Search of crystals that contain tin by mean nearest-neighbour distance

Which of 11 crystals that contain tin has a mean nearest-neighbour distance of 2.02 Å, within 0.02 Å? The mean nearest-neighbour distance is calculated for one candidate at a time, with CHGNet 0.3.0 in the chgnet package. The table below gives the known mean atomic mass of each candidate.

| candidate | structure | mean atomic mass (u) |
|---|---|---|
| Sr3HfSnO7 | I4mm | 56 |
| HfSn3O8 | Pmm2 | 55 |
| HfSnO4 | P4/mmm | 60 |
| CuSnF6 | R-3 | 37 |
| HfSn3O8 | P-4m2 | 55 |
| SnO2 | Pccn | 50 |
| PtSi2SnC2 | Imm2 | 66 |
| Si3Sn | P2/m | 51 |
| Mn3Sn | P6_3/mmc | 71 |
| BaSn5 | P6/mmm | 122 |
| SnO2 | P4_2/nmc | 50 |

Earlier results for crystals that contain tin show that a higher mean atomic mass mostly goes with a larger mean nearest-neighbour distance. We use this to choose.

HfSn3O8 (Pmm2) is calculated first. Its mean nearest-neighbour distance is 2.05 Å. This is too high, so we need a lower mean atomic mass. Si3Sn has 51 u. Its result is 2.43 Å. The result for Si3Sn moved away from the target. This goes against the rule of thumb. So the mean atomic mass is not all that counts. The search goes on. Since the value was too high, I went for CuSnF6, with a lower mean atomic mass of 37 u. It came out at 2.01 Å. The result meets 2.02 Å. This is the crystal we sought, found after three runs.